# Finding the share of Lu replaced by La that gives LuN (rock salt) a set volume per atom

We calculate the volume per atom of LuN (rock salt) with PET-OMat-S+D3(BJ) in UPET 0.3.1 at several values of the share of Lu replaced by La until it equals 12.91 Å³ within 0.30 Å³. The search is restricted to the settings 0, 25, 50, 75 and 100 %.

The first run, at 25 %, gives 14.48 Å³. Too high, and one run shows no direction, so a second run follows at 75 %: 17.09 Å³.

That went the wrong way, so 0 % is tried instead and gives 13.09 Å³. The target of 12.91 Å³ is met within the tolerance, and the search stops here.